SiSn2CO8 (C2): biaxial strain in the (100) plane required for a target density

Calculations with PBE in VASP determine at which biaxial strain in the (100) plane the density of SiSn2CO8 (C2) reaches 3.92 g/cm³ within 0.01 g/cm³. Computations were restricted to 0, +1, +2 and +3 %.

At +3 %, the first run yields 3.79 g/cm³. The result is too low. It is known that stretching a crystal usually lowers its density, which points to +2 %. The run at +2 % gives 3.84 g/cm³. From a straight line through the last two results, the target lies at about +0.4 %. We run at 0 %, the nearest setting available, and obtain 3.93 g/cm³. The result matches the target of 3.92 g/cm³ within tolerance, and no further runs are needed.